We look for the biaxial strain in the (100) plane at which Fe2CoNi (P2/m) has a density of 8.146 g/cm³, within 0.020 g/cm³. The runs use PBE in GPAW. The set of settings for which results can be obtained is limited to 0, +0.8, +1.6 and +2.4 %.

The first run, at 0 %, gives 8.283 g/cm³. The current result is too high. It is known that stretching a crystal usually lowers its density. The search therefore moves to +1.6 %, which yields 8.090 g/cm³. A straight line through the last two runs reaches the target at about +1.14 %. The nearest available setting is +0.8 %, which gives 8.186 g/cm³. No setting meets the tolerance. The target 8.146 g/cm³ lies between the results for +0.8 % and +1.6 %, which are neighbours, but neither result is close enough. The closest is +0.8 %, with 8.186 g/cm³. A straight line between the two results reaches the target at about +1.13 %.

The table below collects every run described so far, in the sequence in which they were performed.

| strain (%) | density (g/cm³) |
|---|---|
| 0 | 8.283 |
| 1.6 | 8.090 |
| 0.8 | 8.186 |